Which biaxial strain in its plane gives ZnPbTe2 (single layer) a mean nearest-neighbour distance of 2.8055 Å? We accept results within 0.0008 Å. The calculations use VASP with PBE. The choice is limited to -0.5, 0, +0.5 and +1 %. A run at a setting in between is not possible.

The first run, at 0 %, gives 2.8109 Å. From physics we know that stretching a crystal usually moves its atoms apart. The current value is too high, so we move to -0.5 %. The result is 2.8053 Å.

That is within the tolerance, so the search stops here. By interpolation, the setting for exactly 2.8055 Å is about -0.482 %.